We look for a crystal among 14 crystals that contain cadmium with a formation energy of -1.964 eV/atom, to within 0.080 eV/atom. Each candidate is calculated separately, using PBE in VASP. We already have the mean atomic mass for all candidates, as listed here.

| candidate | structure | mean atomic mass (u) |
|---|---|---|
| AlCd2Ag | F-43m | 89.92 |
| MgZnCdO3 | Cmc2_1 | 41.68 |
| Cd2HgSe2S | P3m1 | 102.57 |
| Na2CdPb | F-43m | 91.40 |
| Mg2ZnCd3O6 | Cm | 45.60 |
| Ca10ZnCdO12 | C2/m | 32.11 |
| In2Cd3 | P-3m1 | 113.37 |
| Cd2SeS | Ima2 | 83.96 |
| Ca2ZnCdO4 | Cm | 40.24 |
| CdFeTe2 | P-4m2 | 105.86 |
| Dy2CdCo2 | Pbam | 111.06 |
| Mg6ZnCd3O10 | Pm | 35.42 |
| Ga2CdSe4 | I-4 | 81.11 |
| CdCu3Se2S2 | P3m1 | 65.64 |

For crystals that contain cadmium, earlier results suggest that the formation energy is mostly higher when the mean atomic mass is higher. The choice of candidates follows this trend. We start with AlCd2Ag, which gives 0.131 eV/atom. That is too high, so the next candidate has a lower mean atomic mass: Ca10ZnCdO12, with 32.11 u. It gives -2.654 eV/atom. A linear estimate based on the last two results points to a mean atomic mass of about 46.43 u. The nearest candidate still available is Mg2ZnCd3O6, with 45.60 u. It gives -1.613 eV/atom. Fitting a straight line to the last two results places the target at a mean atomic mass of about 41.05 u. MgZnCdO3, at 41.68 u, is the closest of those left, and its result is -1.691 eV/atom. Too high, so we choose a lower mean atomic mass. The next candidate is Mg6ZnCd3O10 (35.42 u), which gives -2.020 eV/atom. Since this matches -1.964 eV/atom within the tolerance, the search ends with this crystal.